**Effective electron mass across crystals that contain aluminium: locating a target value**

The search covers 12 crystals that contain aluminium, looking for an effective electron mass of 0.90 mₑ with a tolerance of 0.04 mₑ. Each candidate is calculated separately with PBEsol in VASP 6.6.1. Geometries come from a separate, earlier relaxation with PBE. For each candidate, the band gap is known from earlier calculations and appears in the following table.

```
candidate     structure  band gap (eV)
HfAl2PbO6          Imm2            2.9
K4Na2Al2As3P         Cm            1.1
ScAlIn4N6            Cm            0.7
YSc2Al2InN6          P1            2.4
Al2GaInN4            Cm            1.7
BeAl2O4          P2_1/m            4.2
LaAl2BiO6            R3            3.1
Al4As3PO16          I-4            4.2
Sc2AlBiO6            R3            2.7
AlGa4InN6            Cm            1.5
SrHfAl2O6          Imm2            4.0
Al4AsP3O16          I-4            4.7
```

For crystals that contain aluminium, earlier results link a larger band gap with a larger effective electron mass in most cases, which indicates where to look next.

The search opens with AlGa4InN6, at 0.16 mₑ.

With the result below the target, the search moves to a larger band gap and takes BeAl2O4 (4.2 eV), which gives 0.43 mₑ.

A value that is too low calls for a larger band gap, so Al4AsP3O16, whose band gap is 4.7 eV, is calculated next, giving 0.89 mₑ.

This crystal meets the target of 0.90 mₑ, so the search ends after three runs.